# The pressure that gives CdPbTeSe (R3m) a chosen mean nearest-neighbour distance

The mean nearest-neighbour distance of CdPbTeSe (R3m) should come to 2.878 Å, within 0.006 Å. The pressure that achieves this is sought with PET-OMat-S in UPET. At 0, 2, 4, 6 and 8 GPa a run is possible, and at no other setting.

Starting at 2 GPa yields 2.967 Å. So far the result is too high, and pressure usually brings the atoms closer together. That points to 4 GPa, which gives 2.933 Å. By a linear estimate, the target lies near 7.2 GPa. The next run uses the nearest setting, 8 GPa, and returns 2.879 Å. Close enough to 2.878 Å. The search stops after three runs.

All runs described above are listed below in the order they were made.

| pressure (GPa) | mean nearest-neighbour distance (Å) |
|---|---|
| 2 | 2.967 |
| 4 | 2.933 |
| 8 | 2.879 |